We set out to find which biaxial strain in the (0001) plane gives Zr3Ge3N8 (R3) a band gap of 3.46 eV, within 0.03 eV, by calculating with HSE06@PBE in GPAW. The structures used here come from an earlier relaxation with r2SCAN, a different method from the one used for the values. Any answer has to come from a short list, since runs are available at -2, -1, 0, +1 and +2 % and nowhere in between.

The opening run is made at 0 % and returns 3.37 eV. Too low, then. Since one result says nothing about the direction of change, a further run follows at +2 %, producing 3.07 eV.

Drawing a straight line through the two most recent results puts the target near -0.6 %. We run at -1 %, the closest setting on offer, and get 3.47 eV. The result is within the tolerance, so the search finishes after three runs.